We want to find the share of Te replaced by I at which HgTe (zinc blende) has a lattice parameter a of 6.5723 Å, within 0.0090 Å. The runs are done with TM, using VASP 6.6.1. It is worth stating the constraint explicitly: the only settings available for runs are 0, 6.25, 12.5 and 25 %.

The first run, at 0 %, gives 6.5280 Å. The first run used a setting at one end of the available range, and its value came out too low. Only settings on one side remain, so the next run uses 12.5 %. It gives 6.6063 Å. A linear estimate from the last two runs puts the target at roughly 7.1 %. The nearest setting is 6.25 %, which gives 6.5709 Å. That meets the tolerance, and we can stop after three runs.